Among 13 crystals of space group Fmm2, I searched for one whose effective electron mass is 0.76 mₑ to within 0.03 mₑ. Each candidate was calculated separately with PBEsol in GPAW. From earlier calculations I already have the band gap for every candidate, as shown in the following table.

| candidate | band gap (eV) |
|---|---|
| BaZrHfSnO6 | 2.95 |
| Al2Ga2BiAs3 | 0.31 |
| Al2In2AsP3 | 1.28 |
| CdCu2SiSe2S2 | 0.71 |
| MnAl2Te4 | 0.43 |
| LuYCl3F3 | 4.33 |
| Cs2SiCl3F3 | 4.64 |
| Al2Ga2SbAs3 | 0.59 |
| Zn2Cd2SeS3 | 1.16 |
| Na4PC4N3 | 3.09 |
| Mg2Ge2SeC2S | 0.41 |
| Hf3SnO8 | 3.66 |
| Cs2Tl2Br3Cl3 | 0.36 |

To choose among the candidates, I rely on earlier results for crystals of space group Fmm2, which show that those with a larger band gap mostly have a larger effective electron mass.

I started with Al2In2AsP3 and obtained 0.31 mₑ.

Since the value falls short of the target, I took Na4PC4N3, whose band gap is larger at 3.09 eV. The result was 1.56 mₑ.

To bring the value down, I picked BaZrHfSnO6, with a smaller band gap (2.95 eV), and got 0.79 mₑ.

This is the crystal the search was meant to find, and no further candidates need checking.